Target: a volume per atom of 14.91 Å³ for BaSnO3 (cubic perovskite), within 0.04 Å³. Calculations with MACE-MPA-0 in MACE search over share of Sn replaced by Zr. Runs can be made at 0, 33.3, 66.7 and 100 % and at no other settings.

Run one: 0 %, with 14.65 Å³.

The first run used the extreme setting and gave a value that is too low, so only settings on one side remain. The next is 66.7 %, which gives 15.14 Å³.

A linear estimate from the last two runs puts the target near 35 %. The closest setting, 33.3 %, yields 14.90 Å³.

That meets the target of 14.91 Å³ within tolerance. The search stops here, after three runs.